The task is to find the strain along [100] under uniaxial stress that gives P2Te2O9 (Cc) a volume per atom of 13.29 Å³, to within 0.01 Å³. The runs use PBEsol in GPAW 26.7.0. Calculations are available only at the following settings: 0, +0.5, +1 and +1.5 %.

Starting at +0.5 %, the run gives 13.25 Å³. The value so far is too low. Since stretching a crystal usually gives it more volume, the next run moves to +1.5 %, which gives 13.31 Å³. A straight line through the last two runs reaches the target at about +1.17 %. The nearest available setting is +1 %, which gives 13.29 Å³. The search is complete, since the result now meets the target of 13.29 Å³ within the tolerance. It used three runs.